At what thickness of a film with (11-20) faces does the minimum direct gap of MgZnCd2S4 (P3m1) come to 2.336 eV? A result within 0.040 eV is accepted, and each run is made with PBEsol in VASP 6.6.1. Only a limited set of settings is available for the calculations, namely 4, 6, 8 and 10 Å.

At 4 Å, the calculation yields 2.785 eV.

The value from the first run, made at a limiting setting, is too high. The search is thus confined to one side, and 6 Å is tried next, giving 2.360 eV.

This is within the tolerance, and the search is ended.